Adjustment of biaxial strain in the (001) plane to set the mean nearest-neighbour distance of Zn3CdTe2S2 (P-4m2)

At which biaxial strain in the (001) plane does the mean nearest-neighbour distance of Zn3CdTe2S2 (P-4m2) come to 2.531 Å, within 0.001 Å? Runs with PBE in VASP were made to find out. Only the settings -1.6, -0.8, 0, +0.8 and +1.6 % were available for the runs.

The search began at 0 %, which gave 2.526 Å.

Because stretching a crystal usually moves its atoms apart and the value so far was too low, the setting +0.8 % was tried next. It gave 2.531 Å. The result fell within the tolerance, and no further runs were needed.